At what biaxial strain in the (001) plane does the density of K2Au3 (Immm) come to 8.143 g/cm³, within 0.020 g/cm³? This is settled by calculations with PBEsol in SIESTA 5.4.2. No settings other than 0, +1.2, +2.4 and +3.6 % were accessible to the calculations.

Starting at 0 %, the result is 8.514 g/cm³.
The value so far is too high. Since stretching a crystal usually lowers its density, the next setting is +1.2 %, which gives 8.376 g/cm³.
By a linear estimate from the last two runs, the target lies at about +3.2 %. The nearest setting, +3.6 %, yields 8.132 g/cm³.
With this value inside the tolerance, no further runs are needed.